For Hf2S (P6_3/mmc), the biaxial strain in the (11-20) plane giving a volume per atom of 19.588 Å³, within 0.020 Å³, was sought. The runs used PBE in VASP. Runs were available for -0.5, 0, +0.5 and +1 %, and only for these.

The search began at 0 %, which gave 19.465 Å³. +1 % was run next and gave 19.691 Å³. It lay on the side indicated by physics, since stretching a crystal usually gives it more volume and the value so far had been too low. A linear estimate from the last two runs put the target at about +0.54 %. The run was made at +0.5 %, the closest setting available, and gave 19.576 Å³. Since this met the target within the tolerance, the search was complete after three runs.